Among 15 crystals that contain chlorine, we seek one with a refractive index of 1.667 (within 0.020). Candidates are calculated singly, with LDA in Quantum ESPRESSO, until one meets this.

The table below lists the band gap of each candidate, taken from earlier calculations.

```
candidate     structure  band gap (eV)
CaClF      half-Heusler            6.0
Li3ClO            Pm-3m            4.7
Na3ClO            Pm-3m            2.2
LiCl          CsCl type            4.5
ZrBN2Cl           I-4m2            2.6
BaCaCl2F2          P4mm            4.7
KCl           CsCl type            5.2
NaICl2             R-3m            1.9
CsCl          CsCl type            5.0
BaClF      half-Heusler            5.8
Cs3KCl4           Im-3m            4.7
LiICl2             R-3m            1.4
LaClO            P4/nmm            3.8
CsK3Cl4           Im-3m            4.9
CsICl2             R-3m            2.0
```

For crystals that contain chlorine, previous results indicate that the refractive index is mostly lower where the band gap is larger. The search makes use of this when choosing the next crystal.

First, CsCl is calculated, giving 1.779. As the result lies above the target, the next choice is BaClF, with a larger band gap of 5.8 eV. It gives 1.672. This crystal meets the requirement, and the search is complete.